The question is at which biaxial strain in the (0001) plane the density of HfTi2Mo3N6 (P3m1) reaches 8.79 g/cm³, within 0.02 g/cm³. We answer it with PBEsol calculations in VASP. For this question, the choice is limited to -1.6, -0.8, 0, +0.8 and +1.6 %, since those are the only settings at which runs are possible.

The first run, at 0 %, gives 8.95 g/cm³. At this point the result is too high. It is known that stretching a crystal usually lowers its density. Following that, the next run uses +1.6 %, and the value there is 8.75 g/cm³. The target is bracketed by 0 % and +1.6 %. A run at +0.8 %, in between, gives 8.85 g/cm³. The search ends without a match. Settings +0.8 % and +1.6 % are adjacent and bracket the target of 8.79 g/cm³, yet both miss the tolerance. Of the two, +1.6 % comes closest with 8.75 g/cm³. Interpolating linearly between them puts the target at roughly +1.28 %.

Below is the complete list of runs, kept in the order in which they were done.

```
strain (%)  density (g/cm³)
0                      8.95
1.6                    8.75
0.8                    8.85
```